Using PBEsol in VASP 6.6.1, we search for the thickness of a film with (11-20) faces that gives CdZnS2 (P3m1) a band gap of 2.540 eV, within a tolerance of 0.030 eV. In this set of calculations, runs are possible at 3.9, 5.9, 7.9 and 9.8 Å and nowhere in between.

At 7.9 Å, the first result is 2.101 eV. Too low so far. A second run at 9.8 Å, to learn the direction, gives 1.952 eV.

The value moved away from the target, so the next run is at 5.9 Å, in the opposite direction, giving 2.218 eV. That step went the right way but not far enough, so we go further, to 3.9 Å. It gives 2.531 eV. This is within the tolerance, and no further runs are needed.